# Crystals of space group I4mm screened for a target refractive index

Target: refractive index of 2.8, within 0.1, among 13 crystals of space group I4mm. Method PBEsol, program VASP 6.6.1, one candidate per run.

Values of band gap for the candidates are known from earlier calculations and are given in the following table.

| candidate | band gap (eV) |
|---|---|
| BaSrTi2O6 | 1.8 |
| Cs2TeBrCl5 | 2.4 |
| KNa2CuO2 | 1.5 |
| K4Li4Se3S | 2.7 |
| ZrTiPb2O6 | 2.1 |
| Hg2IBr | 1.4 |
| ZrTiSn2O6 | 1.4 |
| CaLaAlO4 | 3.0 |
| BaZr2PbO6 | 3.3 |
| ZrTiGe2O6 | 1.5 |
| Sr4H4BrCl3 | 3.7 |
| HfSnPb2O6 | 2.4 |
| CsRb3I2Br2 | 3.4 |

For crystals of space group I4mm, a larger band gap has mostly been found together with a lower refractive index in earlier results. The next candidate was selected on this basis.

BaZr2PbO6 is calculated first: 2.4. This is too low, so a crystal with a smaller band gap is taken next: Cs2TeBrCl5, with 2.4 eV. It gives 1.9. Cs2TeBrCl5 does not follow the rule of thumb: its result moved away from the target. Factors besides the band gap matter. Search continued. To raise the value, Hg2IBr is calculated (band gap 1.4 eV, smaller): 2.8. With this result the search ends, since this crystal is the one being looked for.